Candidates among crystals that contain oxygen with a prescribed mean nearest-neighbour distance

Calculations with r2SCAN+D3(BJ)-ATM in the unnamed plane-wave code, performed for one candidate at a time, were used to find which of 10 crystals that contain oxygen has a mean nearest-neighbour distance of 1.953 Å, within 0.010 Å.

The mean atomic mass of each candidate is already known and listed below.

```
candidate,structure,mean atomic mass (u)
LaNbO4,P-4m2,49.30
KNbO3,R-3,36.00
ZnCdO2,P3m1,52.45
ZnGeO3,R3c,37.20
YScV2O8,I-4,30.31
ZrSiO4,P-42_1m,30.55
Ag4SO,P-43m,79.92
MgCO3,R-3c,16.86
Sr2TiSnO6,Pmm2,43.78
V2O5,C2/m,25.98
```

Earlier results for crystals that contain oxygen show that those with a higher mean atomic mass mostly have a larger mean nearest-neighbour distance, and this trend guided the choice of candidates.

With ZrSiO4 as the first candidate, the mean nearest-neighbour distance is 1.828 Å. Next, Sr2TiSnO6 was chosen for its higher mean atomic mass of 43.78 u, since the previous value was too low. It yields 2.097 Å. From the last two results, a straight line meets the target at a mean atomic mass of roughly 36.70 u. Among those left, ZnGeO3 is nearest with 37.20 u, and its result is 1.889 Å. With the results in hand and the search rule applied, the wanted crystal is expected to have a mean atomic mass between 37.20 u and 43.78 u. Among the candidates not yet tried, none lies in that range, and the search therefore ends here. The closest value was found for ZnGeO3, namely 1.889 Å.